We want the mean nearest-neighbour distance of LiGaSeS (I2_12_12_1) to equal 2.3673 Å, within 0.0008 Å. The setting we vary is the biaxial strain in the (001) plane. Each run is an HSE06 calculation in the unnamed plane-wave code. Only the following settings can be chosen for a run: -1.5, -0.75, 0, +0.75 and +1.5 %.

We begin at -1.5 %. The first run gives 2.3548 Å.

The current value is too low. Here the physics helps, since stretching a crystal usually moves its atoms apart. The next setting is therefore 0 %. It gives 2.3628 Å.

A linear estimate from the last two runs points to about +0.84 %. We cannot use that exact value. The closest setting is +0.75 %, and it gives 2.3669 Å.

We are done. The run at +0.75 % gives 2.3669 Å, close enough to 2.3673 Å. In total we needed three runs.